## Picking out one of the crystals of space group I4/mmm by its longitudinal speed of sound

The question is which of 14 crystals of space group I4/mmm has a longitudinal speed of sound of 5.44 km/s, within 0.10 km/s. We calculate the longitudinal speed of sound with r2SCAN in the unnamed plane-wave code, one candidate at a time.

Here's the mean atomic mass of each candidate, known before we start.

```
candidate  mean atomic mass (u)
Zr2HfCN2                  66.83
PtRhIr2                  170.61
Ba8As4H2O                 94.42
Y2Al5In                   53.44
TiH2                      16.63
TaAl3                     65.47
Ru2Ge3                    84.01
V7Cu                      52.52
Nb2W3                    147.47
NbSi2                     49.69
Ta2NbC3                   81.81
TaMo2                    124.28
TaNb2                    122.25
Zr3RuN4                   53.85
```

So for crystals of space group I4/mmm, the earlier results suggest a rule: when the mean atomic mass is higher, the longitudinal speed of sound is mostly lower. We use that to pick candidates. For the first run we take Ta2NbC3 and get 7.28 km/s. The value is above the target, so we move to TaMo2, with its higher mean atomic mass of 124.28 u. It gives 5.67 km/s. Since that's too high, we look for a higher mean atomic mass. For Nb2W3 the mean atomic mass is 147.47 u, and the result is 5.17 km/s. Think of it as an interval on the number line, from 124.28 u to 147.47 u. That's where the mean atomic mass ought to be, given the results and the rule behind the search. Every untried candidate lies outside it. The nearest point we actually reached is TaMo2, at 5.67 km/s, so the search ends there.